The aim is to find the biaxial strain in the (11-20) plane at which Cu (hcp) has a volume per atom of 11.635 Å³, to within 0.030 Å³. Each run uses PET-OMat-S in UPET. Only the settings -2.4, -1.2, 0, +1.2 and +2.4 % can be computed.

The first run, at 0 %, gives 11.807 Å³.

The current result is too high, and stretching a crystal usually gives it more volume. This points to −2.4 % as the next setting. The run there gives 11.616 Å³.

With the target at 11.635 Å³, the result falls within the tolerance. The search therefore stops.

Exactly 11.635 Å³ would correspond, by interpolation, to about −2.16 %.